Looking for the biaxial strain in the (001) plane that gives K2SnBr6 (P4/mnc) an in-plane stress of -0.281 GPa (within 0.030 GPa). Using MACE-MPA-0 in MACE. The available settings are -2.4, -1.2, +1.2 and +2.4 %. Nothing in between can be run.

First calculation at +1.2 % gives 0.168 GPa. -2.4 % is next, because more stretching needs more tensile stress and the value so far is too high. It gives -0.266 GPa. That is within the tolerance. We stop here.